At which pressure does the minimum direct gap of LiI (rock salt) come to 4.25 eV, within 0.03 eV? I tried to answer this with PBE calculations in CP2K. I could only run the calculations at 0, 1, 2, 3 and 4 GPa, so the answer has to come from those settings.

My first run, at 0 GPa, gives 4.06 eV.
Because I had started at an extreme setting and fallen short, there was only one direction left to go. I moved to 1 GPa and obtained 4.24 eV.
Since this is within the tolerance, there was no need for another run.